Screening crystals of two elements for a target effective electron mass

The question addressed here is which of 10 crystals of two elements has an effective electron mass of 0.562 mₑ, within 0.020 mₑ. The effective electron mass is calculated with PW91 in FLEUR, one candidate at a time. Prior to these calculations, all structures were relaxed with PBEsol. The band gap of each candidate is known from earlier calculations and is listed below.

```json
[
  {"candidate": "PbTe (rock salt)", "band gap (eV)": 0.71},
  {"candidate": "CsCl (rock salt)", "band gap (eV)": 5.07},
  {"candidate": "ZnS (zinc blende)", "band gap (eV)": 2.19},
  {"candidate": "SrS (rock salt)", "band gap (eV)": 2.43},
  {"candidate": "BeO (wurtzite)", "band gap (eV)": 7.67},
  {"candidate": "CsBr (rock salt)", "band gap (eV)": 4.50},
  {"candidate": "NaCl (rock salt)", "band gap (eV)": 5.18},
  {"candidate": "RbCl (rock salt)", "band gap (eV)": 5.08},
  {"candidate": "CdS (wurtzite)", "band gap (eV)": 1.19},
  {"candidate": "CsI (rock salt)", "band gap (eV)": 4.07}
]
```

The choice is guided by earlier results for crystals of two elements, in which those with a larger band gap mostly also have a larger effective electron mass.

1. For CsI, the first candidate, the calculated effective electron mass is 0.345 mₑ.
2. The result lies below the target. Moving to a larger band gap, the next candidate is BeO, at 7.67 eV, and it gives 0.596 mₑ.
3. This is too high, so a crystal with a smaller band gap is taken next: NaCl, whose band gap is 5.18 eV. It gives 0.400 mₑ.

After three runs, no crystal satisfying the criterion has been found. The results obtained and the rule that directed the search indicate a band gap in the range from 5.18 eV to 7.67 eV for the wanted crystal. No candidate that has not yet been tried lies in this range. The nearest value recorded is 0.596 mₑ, for BeO.